Among 9 crystals with the zinc-blende structure, one with a Debye temperature of 371.57 K is sought. The tolerance is 10.00 K. Candidates are calculated one after the other with r2SCAN+D4 in VASP. Each candidate already has a calculated volume per atom. The values are as follows.

| candidate | volume per atom (Å³) |
|---|---|
| BeO | 6.811 |
| InN | 15.537 |
| ZnTe | 28.187 |
| InP | 25.473 |
| ZnSe | 22.454 |
| MgS | 22.363 |
| GaP | 20.026 |
| BeSe | 17.071 |
| AlP | 20.299 |

Earlier results for crystals with the zinc-blende structure show a trend. Those with a larger volume per atom mostly have a lower Debye temperature. This guides the choice. The rule applies only to crystals with the zinc-blende structure.

A first calculation for BeSe gives 467.42 K. This lies above the target. The search moves to a larger volume per atom. The candidate is GaP (20.026 Å³), and it gives 455.82 K. The result is above the target. So a crystal with a larger volume per atom comes next: MgS, at 22.363 Å³. It yields 377.55 K. It matches the target of 371.57 K. The search stops after three runs.